**Setting the in-plane stress of ScAl2InO6 (R3) by varying the biaxial strain in the (11-20) plane**

Using PBEsol in the unnamed code, we search for the biaxial strain in the (11-20) plane at which the in-plane stress of ScAl2InO6 (R3) equals −3.7 GPa, give or take 0.6 GPa. Since calculations could be done at -2, -1, +1 and +2 % only, the question must be answered among these values.

The first run, at −2 %, gives −6.8 GPa. With the value too low, the relevant fact is that more stretching needs more tensile stress. Accordingly the next run uses +1 %, giving 3.1 GPa.

From a straight line through the two latest points, the target should lie at roughly −1.1 %. A run at −1 %, the nearest setting to this, yields −3.3 GPa. Since this is within the tolerance of the target value, the search is complete after three runs.